# Selecting from crystals that contain cadmium by elastic constant C13

This entry records a search among 12 crystals that contain cadmium for one with an elastic constant C13 of 80.9 GPa, within 2.0 GPa. Candidates are calculated one after another with PBE, using VASP. The candidates and their formation energy, taken from earlier calculations, are shown below.

| candidate | formation energy (eV/atom) |
|---|---|
| ZnCd3Te4 (P3m1) | -0.440 |
| Zn2CdHgS4 (P3m1) | -0.555 |
| MgCd (WC type) | -0.068 |
| Mg3Zn2CdS6 (P3m1) | -1.066 |
| CdC6 (P6/mmm) | -0.025 |
| MgZnCdSe3 (P3m1) | -0.842 |
| Ga2CdSe4 (I-4) | -0.622 |
| Mg3Zn2CdSe6 (P3m1) | -0.950 |
| Cd3TeSeS (P3m1) | -0.540 |
| Mg3Zn2CdO6 (P3m1) | -1.957 |
| MgZnCdS3 (P3m1) | -0.930 |
| Zn2CdO3 (P3m1) | -1.247 |

Earlier results for crystals that contain cadmium show that those with a higher formation energy mostly have a lower elastic constant C13, which guides the choice of candidate. First, MgCd is calculated: 30.9 GPa. Too low, so Zn2CdO3 is chosen next for its lower formation energy of -1.247 eV/atom. Its result is 81.0 GPa. This crystal is therefore the one that was looked for, and no further candidates need checking.